Here 11 lead-doped crystals are screened for a substitution energy of 0.75 eV, within 0.10 eV. The substitution energy of each candidate is computed separately with MACE-MPA-0+D3(BJ) in MACE 0.3.16.

The candidates are listed below together with their distance to the site's neighbours. Each value is taken from earlier calculations.

| candidate | crystal structure | defect | mean distance to neighbours (Å) |
|---|---|---|---|
| ScAl2InN4 | I-4 | Pb-doped, −1% biaxial strain in the (001) plane, cell of 32 atoms | 2.2312 |
| Al2In3As5 | R3m | Pb-doped, cell of 40 atoms | 2.7174 |
| AlAgO2 | Pna2_1 | Pb-doped, cell of 32 atoms | 2.1498 |
| GaAlAs2 | P3m1 | Pb-doped, cell of 48 atoms | 2.6674 |
| GaIn3P4 | P-43m | Pb-doped, cell of 32 atoms | 2.6686 |
| AlAgS2 | I-42d | Pb-doped, cell of 32 atoms | 2.6642 |
| InTe | P6_3/mmc | Pb-doped, cell of 32 atoms | 2.9187 |
| Sb4Te5Se | R-3m | Pb-doped, cell of 30 atoms | 3.0985 |
| Bi5SbSe6 | P3m1 | Pb-doped, cell of 36 atoms | 3.0740 |
| In2TeSe | P6_3mc | Pb-doped, cell of 32 atoms | 2.8991 |
| Ga3InSe4 | P3m1 | Pb-doped, cell of 32 atoms | 2.6976 |

For lead-doped crystals, earlier results link distance to the site's neighbours and substitution energy. Those with a larger distance to the site's neighbours mostly have a lower substitution energy. This relation guides the choice.

The search starts with Pb-doped GaAlAs2, which gives 1.42 eV.

Since the result lies above the target, a crystal with a larger distance to the site's neighbours is taken next: Pb-doped Al2In3As5, at 2.7174 Å, which gives 1.09 eV.

The result is above the target. The next candidate, Pb-doped In2TeSe, has a larger distance to the site's neighbours of 2.8991 Å and gives 0.76 eV.

This value is within the tolerance. The search thus ends after three runs with this crystal.